Calculations with CHGNet 0.3.0, run in the chgnet package, are used to find the biaxial strain in the (001) plane that brings the mean nearest-neighbour distance of Nb5Si3 (I4/mcm) to 2.610 Å, allowing 0.002 Å either way. Any answer has to come from a short list, since runs are available at 0, +1, +2 and +3 % and nowhere in between.

The opening run is made at 0 % and returns 2.590 Å. So far the value is too low. Since stretching a crystal usually moves its atoms apart, the next setting to try is +2 %, which gives 2.611 Å. This falls within the tolerance of the target, and the search ends after two runs. Exactly 2.610 Å would come at roughly +1.90 %, to judge by interpolating between the runs.